**Finding the biaxial strain in the (001) plane that gives TiNiSn (half-Heusler) a target density**

For TiNiSn (half-Heusler), the biaxial strain in the (001) plane is sought at which the density comes to 7.012 g/cm³ (within 0.010 g/cm³). Calculations with rev-vdW-DF2 in CP2K were used for this. Runs can only be performed at the following settings: 0, +0.75, +1.5 and +2.25 %.

Starting at 0 %, the result is 7.080 g/cm³. The value so far is too high. Since stretching a crystal usually lowers its density, the next run uses +1.5 %, which gives 6.942 g/cm³. A straight line through the last two runs reaches the target at about +0.74 %. The nearest available setting is +0.75 %, which gives 7.011 g/cm³. With this, the tolerance is satisfied and the search was stopped.